The goal is to find the thickness of a film with (11-20) faces that brings the mean nearest-neighbour distance of W2MoN3 (P-6m2) to 2.1046 Å, with a tolerance of 0.0010 Å. Each run is a PBEsol calculation in VASP. In this exercise, calculations are limited to 4.3, 5.7, 7.1 and 8.5 Å.

Our first run is at 7.1 Å. The result is 2.1007 Å. The result is too low, but a single run cannot tell us which way to move. A second run at 4.3 Å gives 2.0766 Å. That moved away from the target. We therefore turn around and try 8.5 Å, which gives 2.1043 Å. That meets the target of 2.1046 Å within the tolerance, and the search ends.